Finding a target effective hole mass among crystals that contain caesium

Question for this entry: which of the 11 crystals that contain caesium reaches an effective hole mass of 0.4 mₑ (within 0.1 mₑ)? Each candidate gets its own r2SCAN calculation in VASP 6.6.1. Here is the band gap of each candidate, as known from earlier work:

| candidate | structure | band gap (eV) |
|---|---|---|
| Cs3P2Br9 | P-3m1 | 1.869 |
| CsGeI2Br | Pmmm | 1.759 |
| CsRbLiInCl6 | R3m | 3.991 |
| CsKTiAg2Te4 | Pma2 | 1.121 |
| Cs3Sb | Fm-3m | 1.247 |
| CsPt2S3 | R-3m | 1.460 |
| CsKBr2 | P-3m1 | 4.863 |
| CsSrBr3 | Pnma | 5.057 |
| Cs3P2Br4Cl5 | P1 | 2.093 |
| CsH | rock salt | 2.668 |
| Cs2HfI3Br3 | R3m | 2.781 |

For crystals that contain caesium, earlier results suggest that when the band gap is larger, the effective hole mass is mostly larger as well. That guides my next pick.

Starting with Cs3P2Br9, I get an effective hole mass of 1.1 mₑ. Too high. I moved to CsKTiAg2Te4, whose band gap is smaller (1.121 eV), and got 0.4 mₑ. Good enough: this crystal meets the target, and it took two runs.